Which pressure gives TaNb2VN4 (Pmm2) a lattice parameter c of 4.962 Å, within 0.003 Å? We address this with PBEsol calculations in VASP. Calculations are available only at 0, 3, 6 and 9 GPa.

The initial setting is 0 GPa. It yields 4.987 Å.

The current result is too high. It is known that pressure usually shortens the lattice parameters. This points to 3 GPa, which yields 4.971 Å.

A straight line through the last two runs reaches the target near 4.7 GPa. The nearest available setting is 6 GPa. It gives 4.956 Å.

Settings 3 GPa and 6 GPa are adjacent, and their results enclose the target of 4.962 Å. Neither is within the tolerance. The search therefore ends without a match. The nearest result is 4.956 Å, obtained with 6 GPa. Interpolation suggests about 4.8 GPa.